The share of C replaced by Si is varied until the mean nearest-neighbour distance of C (diamond) equals 1.56 Å to within 0.04 Å. Each run is a calculation with Tersoff in LAMMPS. The set of admissible settings is restricted to 0, 62.5, 87.5 and 100 %.

At 62.5 %, the starting point, the calculation returns 1.99 Å. As the value is too high and its dependence on the setting is not yet known, the next run is made at 87.5 %, with the result 2.09 Å. Reversing the direction of the search, the next run is made at 0 %. It gives 1.54 Å. The deviation from 1.56 Å is within the tolerance. The search is therefore complete after three runs. By interpolation between the runs, exactly 1.56 Å corresponds to a setting of approximately 2.8 %.